## The effective hole mass of crystals that contain arsenic: picking a crystal that meets a target

Our goal is a crystal with an effective hole mass of 0.300 mₑ, allowing 0.060 mₑ either way. There are 8 crystals that contain arsenic to choose from, and each calculation, done with TASK in GPAW 26.7.0, covers one of them. The structures used here were relaxed beforehand with PBEsol. From earlier calculations we already know the band gap of every candidate:

```
candidate    structure  band gap (eV)
AlAs       zinc blende          2.452
MgHfAs2          I-42d          2.011
B3Sb2As           Imm2          1.012
BAs        zinc blende          1.587
Sc2AsPO8         I-4m2          5.467
Ca2AsI            R-3m          2.476
GaAs       zinc blende          1.632
InAs       zinc blende          0.679
```

This trend holds for crystals that contain arsenic in earlier results: a larger band gap mostly comes with a larger effective hole mass. It helps us decide which candidate to try.

1. Our first calculation is for BAs, and it gives an effective hole mass of 0.192 mₑ.
2. Being below the target, the result points to a larger band gap. For GaAs (band gap 1.632 eV), the calculation gave 0.154 mₑ.
3. This time the rule of thumb failed: GaAs took us further from the target. The band gap alone does not decide the outcome. Since the result is too low, AlAs comes next. Its band gap of 2.452 eV is larger. The calculation gives 0.300 mₑ.

That matches the target of 0.300 mₑ, so the search ends with this crystal.